The goal is a crystal with an electronic permittivity of 6.17. A deviation of up to 0.10 is accepted. There are 11 crystals that contain potassium to choose from. We calculate them one by one with PBEsol in the unnamed plane-wave code. The minimum direct gap of each candidate is known from earlier calculations. The values are listed below.

| candidate | minimum direct gap (eV) |
|---|---|
| KMg2InS4 (I-42m) | 2.3 |
| K2Na3I5 (I4/mmm) | 3.5 |
| KLuS2 (R-3m) | 3.0 |
| K3I2Cl (P-3m1) | 3.8 |
| CsKNb2O6 (R3m) | 2.6 |
| KZnF3 (cubic perovskite) | 5.5 |
| KMgP (P4/nmm) | 1.8 |
| KClO3 (P2_1/m) | 5.4 |
| K4BrCl3 (R-3m) | 4.5 |
| KTaO3 (R-3) | 4.7 |
| KSrCO3F (P-6m2) | 4.2 |

Earlier work on crystals that contain potassium shows a trend. A larger minimum direct gap mostly comes with a lower electronic permittivity. The next candidate is chosen with this in mind.

For KZnF3, the first candidate, the electronic permittivity is 2.43. The value falls short of the target. A smaller minimum direct gap is called for. KMg2InS4 has 2.3 eV and gives 4.67. Too low. The next candidate should have a smaller minimum direct gap. KMgP, at 1.8 eV, gives 6.12. This is the crystal that was sought.